## Share of Ga replaced by Ti as a control on the formation energy of Ga2O3 (R-3c)

Our target is a formation energy of -1.9453 eV/atom for Ga2O3 (R-3c), within 0.0500 eV/atom. We vary the share of Ga replaced by Ti and calculate each setting with PBEsol in VASP. The answer has to come from a fixed set of settings, because runs are possible only at 0, 25, 50, 75 and 100 %.

Our first setting is 75 %. It gives -2.6902 eV/atom.

The result is below the target. To find the direction, we run at 100 % as well, and obtain -3.0387 eV/atom.

If we draw a straight line through the last two results, it hits the target near 22 %. At 25 %, the nearest setting, we obtain -2.1506 eV/atom.

A linear estimate from the last two runs points to about 8 %. We run at 0 %, the closest setting we have, and get -1.9579 eV/atom.

With this value inside the tolerance, the search is complete after four runs.